Sought is the biaxial strain in the (0001) plane at which VB2 (P6/mmm) has a mean nearest-neighbour distance of 1.930 Å, within 0.002 Å. Calculations with BLYP in SIESTA are used. Only -3, -2, -1 and 0 % are supported as settings for new runs.

The first run, at 0 %, gives 1.945 Å. It is known that stretching a crystal usually moves its atoms apart. With the current value too high, -2 % was therefore chosen next, and 1.917 Å was obtained. Linear estimation from the last two runs gives about -1.1 %. The run is made at -1 %, the closest available, with the result 1.931 Å. With this, 1.930 Å is matched within the tolerance after three runs, and the search is closed.